### Finding the biaxial strain in the (010) plane that gives CsHClF (Ima2) a chosen volume per atom

Using PBEsol in VASP 6.6.1, we look for the biaxial strain in the (010) plane that brings the volume per atom of CsHClF (Ima2) to 23.651 Å³, with a tolerance of 0.020 Å³. The available settings are limited to -1.5, -1, -0.5 and 0 %.

We start at 0 % and get 24.020 Å³. Our current value is too high, and stretching a crystal usually gives it more volume. The search therefore moves to -0.5 %, which gives 23.894 Å³. Drawing a straight line through the last two results, we expect the target near -1.46 %. We take the closest available setting, -1.5 %, and get 23.657 Å³. The result falls within the tolerance, so the search is finished after three runs.

Here is a summary of all the runs above, kept in the order in which they were carried out.

| strain (%) | volume per atom (Å³) |
|---|---|
| 0 | 24.020 |
| -0.5 | 23.894 |
| -1.5 | 23.657 |